The task is to find which of 8 crystals that contain oxygen has a density of 6.876 g/cm³, within 0.100 g/cm³. The density is calculated for one candidate at a time, with PBEsol+rVV10 in VASP.

The candidates and their known mean atomic mass are listed below.

```
candidate        mean atomic mass (u)
WO3 (P4/nmm)                       58
NiO (rock salt)                    37
CaO (I4_1md)                       28
SnO2 (rutile)                      50
BPO4 (I-4)                         18
BaTiO3 (P4mm)                      47
Eu2O3 (P-3m1)                      70
Cu2O (Pn-3m)                       48
```

Within crystals that contain oxygen, the density is mostly higher where the mean atomic mass is higher. This rule from earlier results directs the search.

A first calculation for Eu2O3 yields a density of 8.390 g/cm³. This is above the target. The next crystal is WO3, whose mean atomic mass of 58 u is lower. It gives 6.929 g/cm³. The target of 6.876 g/cm³ is reached within the tolerance. This crystal is the answer, found after two runs.